The aim is to find which of 10 crystals of space group P2/m has a formation energy of -0.5623 eV/atom, within 0.0400 eV/atom. The formation energy is calculated for one candidate at a time with r2SCAN in VASP.

Values of mean nearest-neighbour distance from earlier calculations are available for all candidates and are given below.

```
candidate    mean nearest-neighbour distance (Å)
Sn3Pb5Se8                                 3.0267
Ti2NbSi2Ge                                2.5756
TaMo3N4                                   2.1845
W3MoSi8                                   2.5866
Ge6SeS5                                   2.7013
CoNiIrRuSi8                               2.3182
HfPtP2Cl2                                 2.3740
Sc3AlIn2N6                                2.2052
Li3Al5                                    2.7717
Mg4TiSnO8                                 2.0033
```

Among crystals of space group P2/m, earlier calculations indicate that those with a larger mean nearest-neighbour distance generally also have a higher formation energy, and the selection was made on this basis.

Mg4TiSnO8 is calculated first and gives -2.8302 eV/atom.

Since the result is too low, Li3Al5 is chosen next for its larger mean nearest-neighbour distance of 2.7717 Å. Its calculated value is -0.0867 eV/atom.

A linear estimate from the last two results places the target near a mean nearest-neighbour distance of 2.6385 Å. The closest remaining candidate is W3MoSi8 (2.5866 Å), which gives -0.3447 eV/atom.

From the last two results, a linear estimate gives a mean nearest-neighbour distance of roughly 2.4305 Å. The nearest remaining candidate, HfPtP2Cl2, has 2.3740 Å and gives -0.5784 eV/atom.

This crystal is therefore the one sought.